Goal: find among 10 crystals that contain carbon a crystal whose density is 3.30 g/cm³, within 0.50 g/cm³. Each candidate was calculated separately with revPBE+D3(BJ) in the unnamed plane-wave code.

Each candidate's mean atomic mass was available before the search:

```
candidate     structure  mean atomic mass (u)
TiC           rock salt                 29.94
SiC         zinc blende                 20.05
TaC           rock salt                 96.48
ZrC           rock salt                 51.62
Pd3PbC            Pm-3m                107.69
SiC            wurtzite                 20.05
WC              WC type                 97.93
Be2C       antifluorite                 10.01
WC            rock salt                 97.93
NbC           rock salt                 52.46
```

Earlier results had shown that, for crystals that contain carbon, the mean atomic mass and density mostly rise together, a higher mean atomic mass going with a higher density. This informed the choice.

First calculated was TaC, with a density of 14.72 g/cm³.

Since the result was too high, we chose SiC (zinc blende), with a lower mean atomic mass (20.05 u). Its result was 3.27 g/cm³.

That matched the target of 3.30 g/cm³, and no further crystals were checked.